## Finding the biaxial strain in the (100) plane at which ZnCdO2 (P4/mmm) reaches a target maximum zone-centre phonon frequency without LO shift

Our aim is to find the biaxial strain in the (100) plane at which ZnCdO2 (P4/mmm) has a maximum zone-centre phonon frequency without LO shift of 423.5 cm⁻¹, within 3.0 cm⁻¹. To this end we carry out a series of PBEsol calculations in the unnamed code. We should keep in mind that runs are possible only at 0, +1.2, +2.4 and +3.6 %.

Our first run is made at 0 % and returns 472.2 cm⁻¹. The first run was made at one end of the range of settings, and its value came out too high. Only settings on one side of it are left to try, so we turn next to +2.4 %, which gives 421.7 cm⁻¹. The result therefore lies close enough to the target of 423.5 cm⁻¹, and we stop after two runs. By interpolation between the runs, we can place the exact value of 423.5 cm⁻¹ at roughly +2.31 %.